The task is to find, among 10 tungsten-doped crystals, one whose gap between filled and empty levels equals 0.4 eV within 0.1 eV. Calculations with r2SCAN in the unnamed plane-wave code are done one candidate at a time. Each candidate's distance to the site's neighbours is available from earlier calculations. These values appear in the table that follows.

\begin{tabular}{lrrr}
\hline
candidate & crystal structure & defect & mean distance to neighbours (Å) \\
\hline
InCuSe2 & I-42d & W-doped, cell of 40 atoms & 2.44 \\
HfO2 & P4\_2/nmc & W-doped, cell of 48 atoms & 2.02 \\
CaF2 & fluorite & W-doped, cell of 24 atoms & 2.41 \\
GaCuSe2 & I-42d & W-doped, cell of 40 atoms & 2.42 \\
ZnSnP2 & I-42d & W-doped, cell of 32 atoms & 2.37 \\
MgTaNbO6 & P-42\_1m & W-doped, cell of 36 atoms & 1.94 \\
Li2TaNbO6 & R3 & W-doped, cell of 40 atoms & 1.95 \\
Ca2NbBiO6 & Amm2 & W-doped, cell of 40 atoms & 1.83 \\
ZnS & P6\_3mc & W-doped, cell of 48 atoms & 2.34 \\
AgMo2BiO8 & I-4 & W-doped, cell of 24 atoms & 1.79 \\
\hline
\end{tabular}

Earlier results suggest a rule that holds for tungsten-doped crystals. Where the distance to the site's neighbours is larger, the gap between filled and empty levels is mostly smaller. We follow this rule in choosing candidates.

The first candidate is W-doped Ca2NbBiO6. Its gap between filled and empty levels comes out as 1.1 eV. This is too high. The next candidate should have a larger distance to the site's neighbours. We take W-doped HfO2, with a distance to the site's neighbours of 2.02 Å. It gives 2.0 eV. Against expectation, W-doped HfO2 moved away from the target. The distance to the site's neighbours is a useful guide, but not a complete one. We proceed. Since the value is too high, we move to a larger distance to the site's neighbours. The candidate is W-doped InCuSe2 (2.44 Å), which gives 0.0 eV. A straight line through the last two results puts the target at a distance to the site's neighbours of about 2.36 Å. Of the remaining candidates, W-doped ZnSnP2 comes nearest, at 2.37 Å. It gives 0.4 eV. This is the crystal we were looking for.